AlIn4P5 (Imm2): pressure needed for a given lattice parameter a

AlIn4P5 (Imm2), lattice parameter a. Want 4.08 Å, within 0.01 Å. Will scan pressure. PBEsol calculations in CP2K. We can compute at 0, 2, 4, 6 and 8 GPa and at no other settings.

First calculation at 6 GPa gives 4.02 Å.

Value too low at this point. Pressure usually shortens the lattice parameters, so we try 4 GPa next. The run gives 4.05 Å.

By a straight line through the last two points, the target lies at about 2.0 GPa. The run at 2 GPa, the closest setting available, gives 4.08 Å.

That is within the tolerance. We stop here.